## Ti (hcp): adjusting biaxial strain in the (10-10) plane to reach a given in-plane stress

Using the unnamed code at the PBEsol level, we searched for the biaxial strain in the (10-10) plane giving Ti (hcp) an in-plane stress of −2.5 GPa, within 0.4 GPa. Only -2.4, -1.2, +1.2 and +2.4 % can be used as settings for the runs.

The run at −2.4 % comes out at −4.3 GPa.

At this stage the value is too low. Given that more stretching needs more tensile stress, the next setting is −1.2 %, at −2.3 GPa.

That falls within the tolerance, which ends the search after two runs.